The task is to find, among 12 crystals that contain germanium, the one with a minimum direct gap of 2.626 eV within 0.100 eV. Calculations with PBE in the unnamed code treat the candidates one by one.

Earlier calculations give the mean nearest-neighbour distance of each candidate, as the following table lists.

| candidate | structure | mean nearest-neighbour distance (Å) |
|---|---|---|
| Hf3GeO8 | C2/m | 2.00 |
| BaSr2MgGe2O8 | P-3m1 | 1.95 |
| Si2GeSnO8 | C2 | 1.67 |
| HfGeO4 | Cmmm | 1.96 |
| GeO2 | P4_2/mnm | 1.90 |
| Zr2GeO6 | P-3m1 | 2.12 |
| GeC2O6 | C2 | 1.43 |
| Si7Ge | P-43m | 2.38 |
| Ti2Ge3SnO9 | P4/mmm | 2.10 |
| Si2GeSn3O12 | P2 | 1.75 |
| Li4GeCS6 | Cm | 2.10 |
| Zr2HfGeS8 | Pmm2 | 2.46 |

In earlier results for crystals that contain germanium, the minimum direct gap is mostly smaller when the mean nearest-neighbour distance is larger. The candidates are chosen with this in mind.

GeC2O6 comes first and gives 4.507 eV.

Since the value lies above the target, the search picks GeO2, whose mean nearest-neighbour distance of 1.90 Å is larger. It gives 1.227 eV.

A straight line through the last two results puts the target at a mean nearest-neighbour distance of about 1.70 Å. Among the remaining candidates, Si2GeSnO8 comes nearest (1.67 Å) and gives 3.339 eV.

A linear estimate from the last two results places the target near a mean nearest-neighbour distance of 1.75 Å. The closest candidate left is Si2GeSn3O12, at 1.75 Å, which yields 1.978 eV.

The search ends without a match. The results so far and the rule that guides the search place the wanted crystal at a mean nearest-neighbour distance between 1.67 Å and 1.75 Å, but no untried candidate falls in that range. The closest result belongs to Si2GeSn3O12, at 1.978 eV.